This part looks for a crystal among 10 crystals that contain oxygen whose effective electron mass is 0.21 mₑ, with a tolerance of 0.01 mₑ. Candidates are calculated one after the other with r2SCAN+D3(BJ), using GPAW. The crystal structures used here had been relaxed beforehand with a different method, PBE.

The following table shows the band gap of the candidates, which is known from earlier calculations.

| candidate | structure | band gap (eV) |
|---|---|---|
| Si2CO6 | C222 | 6.6 |
| AlInO3 | R3c | 2.9 |
| GaP3O9 | Cc | 5.5 |
| Li8H6BrClO6 | Pm | 5.2 |
| MgZnAl4O8 | F-43m | 5.0 |
| InP3O9 | Cc | 5.1 |
| Li4H3BrO3 | P2_1/m | 5.1 |
| KNaO | half-Heusler | 2.1 |
| ZnGa4CdO8 | C2/m | 1.3 |
| MgZn2CdO4 | Pm | 1.1 |

The choice of candidates was guided by a trend seen in earlier results for crystals that contain oxygen: those with a larger band gap mostly have a larger effective electron mass. The search starts with AlInO3, which gives 0.30 mₑ. The result lies above the target, so KNaO is tried next, as its band gap is smaller (2.1 eV). It gives 0.39 mₑ. Against the rule of thumb, KNaO gives a value further from the target. So the band gap is only a rough guide, and more candidates are tried. Since the result is above the target, a crystal with a smaller band gap is chosen next. This is MgZn2CdO4, whose band gap is 1.1 eV, and it gives 0.21 mₑ. The result is within the tolerance, which means this crystal is the answer, found after three runs.